## How we set the volume per atom of Zn2TeS (P3m1) by changing the share of Zn replaced by Hg

The question was at which share of Zn replaced by Hg the volume per atom of Zn2TeS (P3m1) would reach 24.2 Å³, within 0.2 Å³, and we answered it with Stillinger-Weber calculations in LAMMPS. Only the settings 0, 25, 50, 75 and 100 % are admissible for the calculations.

We started at 25 % and got 25.4 Å³. Since the result was too high and one run said nothing about the direction, the next run went at 50 %. It came out at 26.6 Å³.

Going by a straight line through the two latest results, the target sat at roughly 0 %. The closest setting on offer was 0 %, which came out at 24.3 Å³. So we had hit the target within the tolerance and stopped.